For TaVO5 (P2_1/m), the question is which thickness of a film with (010) faces gives a mean nearest-neighbour distance of 1.760 Å, within 0.001 Å. Calculations with LDA, run in SIESTA, are used to answer it. For this question, results exist at 3.7, 5.6, 7.4 and 9.3 Å only.

The first run, at 5.6 Å, gives 1.765 Å. Since the result is too high and a single run gives no direction, the next calculation is at 9.3 Å. The result is 1.789 Å. The direction was wrong. A run on the opposite side, at 3.7 Å, gives 1.760 Å. This is within the tolerance, so the search ends here.

The table below lists every run described above, in the order in which it was carried out.

```
thickness (Å)  mean nearest-neighbour distance (Å)
5.6                                          1.765
9.3                                          1.789
3.7                                          1.760
```